We want the biaxial strain in the (001) plane at which the density of Si5GeN8 (Pm) reaches 3.642 g/cm³, within 0.009 g/cm³. MACE-MPA-0+D3(BJ) calculations in MACE 0.3.16 answer this. Our data set gives results at -2, -1, 0, +1 and +2 % only.

The first run, at 0 %, gives 3.595 g/cm³. Physics points the way here: stretching a crystal usually lowers its density. With the value too low, we pick -1 %. The result is 3.641 g/cm³. That is close enough to 3.642 g/cm³, and we stop here after two runs.